# Finding a crystal with a chosen band gap among crystals that contain arsenic

Here we search 13 crystals that contain arsenic for a band gap of 1.7 eV within 0.1 eV. We run rSCAN calculations in GPAW 26.7.0, one candidate after the other. The structures used here had already been relaxed with another method, r2SCAN.

We do know one thing in advance: the mean atomic mass of each candidate, listed below.

| candidate | structure | mean atomic mass (u) |
|---|---|---|
| GaInAsN | P3m1 | 68.4 |
| Al2BAsP2 | P3m1 | 33.6 |
| Al5Ga3As8 | P3m1 | 59.0 |
| Al6GaSbAs6 | Cm | 57.4 |
| Ga3InAs4 | P-43m | 78.0 |
| Ga4Sb2AsP | Cm | 78.5 |
| RuAs | NiAs type | 88.0 |
| AlAs | zinc blende | 51.0 |
| Ga2In4As5P | Cm | 83.7 |
| In5As3N2 | C2 | 82.7 |
| In5As3P2 | Imm2 | 86.1 |
| BaRh2As2 | I4/mmm | 98.6 |
| AlInAsP | P3m1 | 61.9 |

Earlier results for crystals that contain arsenic suggest a trend: a higher mean atomic mass usually comes with a smaller band gap. The choice of candidates follows this trend.

For Ga4Sb2AsP, our first candidate, the calculation gives 0.0 eV. Since we are below the target, we move to a lower mean atomic mass. The candidate is AlAs (51.0 u), and it gives 1.8 eV. This result agrees with 1.7 eV within the tolerance, and the search ends with this crystal after two runs.